At what thickness of a film with (10-10) faces does the minimum direct gap of CdTe (wurtzite) reach 2.76 eV, within 0.04 eV? We answer this with PBE0@PBE calculations in GPAW 26.7.0. We did not relax the structures with the same method. That step was done with r2SCAN. Only a fixed set of settings can be run: 4, 7.9, 11.9 and 15.8 Å.

Our first setting is 4 Å. It gives 3.16 eV. The first run sat at one end of the settings, and the value was too high. There is nowhere to go but the other way. So the next run uses 11.9 Å, which gives 2.59 eV.

The target is somewhere between the runs at 4 Å and 11.9 Å. We pick 7.9 Å from that range. The result is 2.77 eV. This is close enough to the target of 2.76 eV, and we stop after three runs.